This section searches 10 zinc-doped crystals for a change in volume per atom of -1.443 %, with a tolerance of 0.060 %. The change in volume per atom of each candidate is computed in turn with UPET at the PET-OMAD-S level. The following table gives the distance to the site's neighbours of every candidate. These values come from earlier calculations.

| candidate | crystal structure | defect | mean distance to neighbours (Å) |
|---|---|---|---|
| Ag | fcc | Zn-doped, cell of 27 atoms | 2.8374 |
| SrAl2Si2 | P-3m1 | Zn-doped, cell of 30 atoms | 2.5394 |
| GaInBi2 | R-3m | Zn-doped, cell of 28 atoms | 2.9099 |
| W5Si6Ge4 | Cm | Zn-doped, cell of 30 atoms | 2.6483 |
| Co3NiSi8 | Pm-3m | Zn-doped, cell of 24 atoms | 2.3771 |
| CaPt2 | cubic Laves | Zn-doped, cell of 24 atoms | 2.6137 |
| AlGaSbP | R3m | Zn-doped, cell of 28 atoms | 2.4783 |
| MgCu4Sn | F-43m | Zn-doped, cell of 24 atoms | 2.4615 |
| AlCuPt2 | P4/mmm | Zn-doped, cell of 32 atoms | 2.6946 |
| Ti10Ga6C | P-31m | Zn-doped, cell of 51 atoms | 2.7992 |

The choice was guided by earlier results for zinc-doped crystals, in which a larger distance to the site's neighbours mostly comes with a smaller change in volume per atom.

1. The first calculation is for Zn-doped MgCu4Sn and gives 0.818 %.
2. The value exceeds the target. Next is Zn-doped GaInBi2, whose distance to the site's neighbours is larger, at 2.9099 Å. The result is -1.460 %.

This crystal is therefore the one that was looked for.